Sought is the strain along [010] under uniaxial stress at which K3Ca2SbO6 (Fddd) has a minimum direct gap of 2.97 eV, within 0.01 eV. Calculations with PBEsol in Quantum ESPRESSO 7.5 are used. Only -3.6, -2.4, -1.2 and 0 % are supported as settings for new runs.

Starting at 0 %, the result is 2.94 eV.

A result below the target was obtained at the very first setting, which lay at one end of the range. Only one direction was therefore left open, and -1.2 % was run next, giving 2.97 eV.

This result lies within the tolerance of the target value, so no further runs were made.